The static permittivity of BaSe (rock salt) as we varied the biaxial strain in the (001) plane

We used Quantum ESPRESSO with PBEsol to work out which biaxial strain in the (001) plane gave BaSe (rock salt) a static permittivity of 13.48, allowing 0.05 either way. Only the settings -0.75, 0, +0.75 and +1.5 % are admissible for the calculations.

The first run, at +0.75 %, gave 14.00. The value so far was too high. One point could not tell us the direction, so a second run at 0 % was needed, and it gave 13.63.

The last change helped but fell short, so the next run went further, at -0.75 %, and gave 13.40. The target, 13.48, fell between the results for -0.75 % and 0 %, two settings right next to each other. Neither result was close enough, so the search stopped there. The best we had was -0.75 %, at 13.40. Interpolating linearly, we estimated that the target lay at about -0.49 %.